## Finding the biaxial strain in the (0001) plane that gives HfSiC2 (R3m) a chosen volume per atom

For HfSiC2 (R3m), I searched for the biaxial strain in the (0001) plane that gives a volume per atom of 13.06 Å³ within 0.05 Å³, using calculations with SCAN in GPAW 26.7.0. The settings available to me were -2.4, -1.2, 0, +1.2 and +2.4 %, and no others.

At +1.2 %, where I began, the value came out as 13.28 Å³. The value so far was too high. Since stretching a crystal usually gives it more volume, I moved to −1.2 %, which gave 12.82 Å³. The straight line through the two most recent points meets the target at about +0.1 %, so I chose 0 % as the nearest possible setting. This gave 13.04 Å³. Since this lies within the tolerance, I took it as the final result and stopped.

For reference, the table gives each of these runs in the sequence I ran them.

```
strain (%)  volume per atom (Å³)
1.2                        13.28
−1.2                       12.82
0                          13.04
```